At which strain along [111] under uniaxial stress does the volume per atom of CoSi2 (fluorite) reach 12.91 Å³, within 0.01 Å³? CHGNet 0.3.0 calculations in the chgnet package are used to find out. Calculations are available only at -1.2, 0, +1.2 and +2.4 %.

A first calculation at 0 % returns 12.86 Å³. The current value is too low. It is known that stretching a crystal usually gives it more volume. Accordingly, +2.4 % comes next and yields 12.94 Å³. A straight line through the last two results puts the target near +1.5 %. We run the nearest available setting, +1.2 %, and get 12.91 Å³. This meets the target within the tolerance, which ends the search.